## The pressure at which H3SeC4 (P2_1/c) reaches a chosen minimum direct gap

The minimum direct gap of H3SeC4 (P2_1/c) depends on the pressure, and the task is to find the setting at which it equals 2.73 eV within 0.01 eV. All calculations use MGGAC in VASP 6.6.1. Before these calculations, the structures were relaxed with a different method, HSE06+D3. The calculations are possible at the settings 0, 1, 2, 3 and 4 GPa and at no others.

The first calculation, at 2 GPa, gives 2.81 eV. Because the result is too high and a single run cannot reveal the direction to take, a further calculation follows at 0 GPa. It gives 2.89 eV. A straight line through the last two results reaches the target at about 4.0 GPa. The nearest available setting is 4 GPa, which gives 2.73 eV. The value now agrees with the target of 2.73 eV within the tolerance, and the search is complete after three runs.